Our aim was to tune the biaxial strain in the (001) plane until the density of Bi4P3Cl3 (C2/m) came within 0.01 g/cm³ of 6.92 g/cm³. All runs were done in Quantum ESPRESSO with PBE+D3(BJ). The calculations could be done at -2.25, -1.5, -0.75 and 0 % only.

We started at 0 % and got 6.87 g/cm³. Since stretching a crystal usually lowers its density and our value was too low, it made sense to try −1.5 % next. That run gave 6.97 g/cm³.

From a straight line through the last two runs we expect the target at about −0.75 %. The nearest setting is −0.75 %, giving 6.92 g/cm³. So the answer is −0.75 %, where the value is 6.92 g/cm³. Getting there took three runs.